The question addressed is at which strain along [1-100] under uniaxial stress the Fermi velocity of MoP (WC type) comes to 6.193 ×10⁵ m/s, within 0.010 ×10⁵ m/s. It is answered with PBEsol calculations in GPAW. Runs are possible only at the following settings: -1.5, -0.75, 0, +0.75 and +1.5 %.

A value of 6.319 ×10⁵ m/s results from the initial run at -1.5 %.
0 % was chosen next and gave 6.198 ×10⁵ m/s. It was selected because the first run, made at an extreme setting, gave a value that was too high, which leaves only the settings on one side.
The result is close enough to 6.193 ×10⁵ m/s, so the search is ended. In total, two runs were made.